We seek a crystal among 11 crystals that contain indium with an elastic constant C44 of 22.4 GPa, within 1.0 GPa. The elastic constant C44 is computed for one candidate at a time. The calculations use PET-MAD-S 1.6 in UPET.

The mean nearest-neighbour distance of every candidate is known from earlier calculations. It is shown below.

```
candidate            mean nearest-neighbour distance (Å)
InAg9SnBi (P3m1)                                  2.9615
Ba2TaInO6 (P4/mmm)                                2.1809
AlIn4Sb3N2 (R3m)                                  2.3880
Ga4InAs3P2 (R3m)                                  2.4190
Al2GaInSb4 (R3m)                                  2.6828
InAu3Bi4 (P-3m1)                                  2.9388
LiIn2Bi (Heusler)                                 3.2584
Al3InSb4 (P-4m2)                                  2.6973
CsRbInCuCl6 (F-43m)                               2.7453
GaIn2As3 (P3m1)                                   2.5462
GaInS3 (R3c)                                      2.4036
```

For crystals that contain indium, mean nearest-neighbour distances and elastic constants C44 mostly move in opposite directions in earlier results. So a larger mean nearest-neighbour distance points to a lower elastic constant C44. The choice follows this rule.

The search begins with InAg9SnBi. It gives 15.0 GPa. The value is too low. We choose InAu3Bi4, whose mean nearest-neighbour distance is smaller, at 2.9388 Å. It returns 19.8 GPa. The result lies below the target. So we move to a smaller mean nearest-neighbour distance. CsRbInCuCl6, with 2.7453 Å, gives 19.7 GPa. This result of CsRbInCuCl6 runs against the guide. So the mean nearest-neighbour distance is not the only thing that counts. We go on with the search. Since the value is too low, a crystal with a smaller mean nearest-neighbour distance comes next. That is Al2GaInSb4, at 2.6828 Å, and it yields 21.5 GPa. This crystal is the one we were looking for. The search ends.